We ask at which strain along [1-100] under uniaxial stress the density of Si2Ge (P-3m1) reaches 3.42 g/cm³, within 0.01 g/cm³. We answer this with PET-MAD-S 1.6 calculations in UPET 0.3.1. Calculations are available only at -2.4, -1.2, 0, +1.2 and +2.4 %.

Our first run uses 0 % and returns 3.40 g/cm³.

The current result is too low. It is known that stretching a crystal usually lowers its density. This points to −2.4 %, which yields 3.44 g/cm³.

A linear estimate places the target near −1.2 %. The closest available setting is −1.2 %. The run gives 3.42 g/cm³.

The search is complete after three runs, as this result lies within the tolerance.